Finding the pressure that gives LiZnB2 (P-6m2) a chosen volume per atom

The task is to find the pressure at which the volume per atom of LiZnB2 (P-6m2) reaches 9.911 Å³, within 0.030 Å³. We answer this with PBE calculations in CP2K. Runs are limited to 0, 2, 4 and 6 GPa, and no other setting can be chosen.

The first run, at 0 GPa, gives 10.466 Å³. The current value is too high. Since pressure lowers the volume per atom, the next setting has to lie on the side that corrects this, which is 2 GPa. It gives 10.255 Å³.

From a straight line through the last two points, the target should lie near 5.3 GPa. The nearest setting we can use is 6 GPa, and it gives 9.891 Å³. This meets the target within the tolerance, and the search is complete after three runs.